The question addressed is which pressure gives Zn3SeS2 (P6_3mc) a lattice parameter a of 3.7902 Å to within 0.0070 Å. The answer comes from a series of SevenNet-l3i5 calculations in SevenNet. No runs can be made between the listed settings, which are 0, 2, 4, 6 and 8 GPa.

The initial run is made at 0 GPa and returns 3.9192 Å. The latest result is too high. The next setting is taken from the side indicated by the fact that pressure usually shortens the lattice parameters, so the search proceeds to 4 GPa, where the value is 3.8464 Å. The linear estimate from the last two runs is about 7.1 GPa. Taking the nearest available setting, 8 GPa, the calculation gives 3.7883 Å. This meets the target within the allowed tolerance, and the search ends with three runs in total.